This section seeks the thickness of a film with (010) faces at which Ni3Pd2PtSi3 (Amm2) attains a mean nearest-neighbour distance of 2.3345 Å, to within 0.0006 Å, using PET-OMAD-S as implemented in UPET. Calculations are available only at 5.3, 10.6, 15.9 and 21.3 Å, so the answer can be given only in terms of these settings.

A first calculation at 21.3 Å gives a value of 2.3375 Å. With the first run at one end of the range producing a value that was too high, only settings lying on one side were left to examine. Of these, 10.6 Å came next, and the result was 2.3298 Å. The target is now enclosed by the runs at 10.6 Å and 21.3 Å, so the next calculation is made at 15.9 Å, in between, and it returns 2.3347 Å. This falls within the tolerance around the target of 2.3345 Å, so the search closes after three runs.

The table below summarises these runs, each listed in its place in the sequence of the work.

```
thickness (Å)  mean nearest-neighbour distance (Å)
21.3                                        2.3375
10.6                                        2.3298
15.9                                        2.3347
```